Calculations with HSE06@PBE in GPAW 26.7.0 were used to determine the pressure at which ZrMoO5 (I4mm) attains a band gap of 2.82 eV, within 0.02 eV. All calculations were performed on structures relaxed beforehand with PBEsol. Only the settings 0, 4, 8 and 12 GPa are accessible in the present set of runs.

Starting from 0 GPa, we obtain 2.66 eV.
8 GPa was tried next, because the first run, made at the end of the range of settings, gave a value that was too low and left candidates on one side only. It gave 2.82 eV.
The result agrees with the target of 2.82 eV within the tolerance, so the search stopped here.